### ZnSiN2 (P3m1): setting the band gap through the choice of share of Zn replaced by Mg

Which share of Zn replaced by Mg brings the band gap of ZnSiN2 (P3m1) to 0.6 eV, within 0.1 eV? Calculations with PBEsol in GPAW 26.7.0 can answer this. These values refer to structures relaxed beforehand with PBE. It should be said that the calculations are restricted to 0, 33.3, 66.7 and 100 %.

At 100 %, the calculation gives 1.5 eV.
An extreme setting was used first, and the value it produced is too high. The remaining options are all on one side, so the next run is at 66.7 %, with the result 1.2 eV.
Linearly, the target would be reached at about 0 %. The nearest setting available is 0 %, and it yields 0.6 eV.
This agrees with 0.6 eV within the tolerance, so no further runs are needed.